Finding the strain along [010] under uniaxial stress that gives WMoO6 (Pm) a chosen band gap

Calculations with GLLB-SC in GPAW are used to find the strain along [010] under uniaxial stress at which WMoO6 (Pm) has a band gap of 2.76 eV, to within 0.03 eV. Before these calculations, the structures were relaxed with a different method, rVV10. At settings other than -2.4, -1.2, 0, +1.2 and +2.4 %, no runs could be done.

The search begins at -2.4 %, and the result there is 3.20 eV. With the first run at the limit of the range and its value too high, only the settings on the far side were left to try. -1.2 % came next and gave 3.08 eV. From a straight line through the last two runs, the target should be reached near +2.0 %. The run at +2.4 %, the nearest available setting, gives 2.63 eV. A straight line through the last two runs reaches the target at about +1.4 %. The nearest available setting is +1.2 %, which gives 2.78 eV. This is within the tolerance, so the search ended after four runs.

The table below lists all runs described above, in the order in which they were made.

| strain (%) | band gap (eV) |
|---|---|
| -2.4 | 3.20 |
| -1.2 | 3.08 |
| 2.4 | 2.63 |
| 1.2 | 2.78 |